The band gap of GaS (P6_3/mmc) should come to 1.153 eV (tolerance 0.050 eV). The biaxial strain in the (0001) plane is varied, and each setting is calculated with PBE+D3 in GPAW 26.7.0. Calculations are limited to 0, +1.5, +3 and +4.5 %.

The first setting tried is +3 %, which gives 0.833 eV. The value is below the target. To learn the direction, +4.5 % is tried next and gives 0.536 eV. Drawing a straight line through the two latest results points to roughly +1.4 %. At +1.5 %, the nearest setting, the value is 1.161 eV. Close enough to 1.153 eV. Stopped after three runs.